The question is at which strain along [111] under uniaxial stress the density of Fe4Co3Ni (Im-3m) reaches 8.399 g/cm³, within 0.009 g/cm³. I answered it with PET-OMat-S calculations in UPET 0.3.1. Runs are limited to -2, -1, 0, +1 and +2 %, and no other settings are available.

At 0 %, the first calculation comes out at 8.301 g/cm³. The value so far is too low. Since stretching a crystal usually lowers its density, the next setting to try is -1 %, which gave 8.348 g/cm³.

Going by a straight line through the previous two points, the target should be near -2.1 %. At -2 %, the nearest setting on offer, the result is 8.398 g/cm³. That's within the tolerance, so the search is done.